We searched among 14 crystals of space group R3m for one with an effective hole mass of 0.702 mₑ, within 0.030 mₑ, calculating the effective hole mass of one candidate at a time with r2SCAN+D3(BJ) in VASP 6.6.1.

The table below lists the minimum direct gap of each candidate, taken from earlier calculations.

| candidate | minimum direct gap (eV) |
|---|---|
| HgSnSe2 | 0.548 |
| ScSbSe3 | 1.116 |
| Bi2Sb2Te5Se | 0.471 |
| CdSnS2 | 1.022 |
| W4Se7S | 1.586 |
| MoS2 | 1.812 |
| Al3In2Sb5 | 1.089 |
| InSbSe3 | 0.767 |
| BiSbSe3 | 0.380 |
| AlGaO3 | 2.710 |
| BiSb3Te5Se | 0.300 |
| BiAsTeSe2 | 0.671 |
| BiSbTe2S | 0.354 |
| Bi4Te3O3 | 1.005 |

For crystals of space group R3m, earlier results indicated that a larger minimum direct gap mostly went with a larger effective hole mass. We used this to choose among the candidates.

1. A first run was made for BiSb3Te5Se, giving 0.112 mₑ.
2. The last value fell short of the target, so W4Se7S, with its larger minimum direct gap of 1.586 eV, was calculated next, giving 0.800 mₑ.
3. A straight line through the last two results put the target at a minimum direct gap of about 1.403 eV. Of the remaining candidates, ScSbSe3 came nearest, at 1.116 eV, and gave 0.695 mₑ.

With the value inside the tolerance around the target of 0.702 mₑ, this crystal was the answer, found after three runs.